**Picking, from crystals that contain tantalum, a crystal with a chosen maximum zone-centre phonon frequency without LO shift**

Among 14 crystals that contain tantalum, we search for one with a maximum zone-centre phonon frequency without LO shift of 635.11 cm⁻¹ within 20.00 cm⁻¹, calculating each candidate separately with PET-OMat-S in UPET. Here are the candidates together with their mean nearest-neighbour distance, taken from earlier calculations.

```
candidate   structure  mean nearest-neighbour distance (Å)
Ta8Nb2C5         C2/m                                 2.19
GdTaP2Cl2        R-3m                                 2.60
TiTaPt2Si4       P2/m                                 2.53
Ta2WC3          P-3m1                                 2.22
TaWAs2           Pmm2                                 2.59
ScTaMo4         F-43m                                 2.81
TaNi2Si          P4mm                                 2.46
HfTaAl3C4       P-6m2                                 2.08
ZrTa6C7          R-3m                                 2.24
TiTaSiGe         Pmmm                                 2.60
TaCo4W          F-43m                                 2.49
TaNb2Ru9         Cmmm                                 2.76
TaN         rock salt                                 2.21
ScTaH2           Pmmm                                 1.94
```

To guide the choice, we use a trend from earlier results for crystals that contain tantalum: those with a larger mean nearest-neighbour distance mostly have a lower maximum zone-centre phonon frequency without LO shift. Starting with TaWAs2, the calculation gives a maximum zone-centre phonon frequency without LO shift of 262.21 cm⁻¹. To bring the value up, the next candidate has a smaller mean nearest-neighbour distance: ZrTa6C7 (2.24 Å). It returns 654.35 cm⁻¹. This is the crystal we were looking for, so the search ends.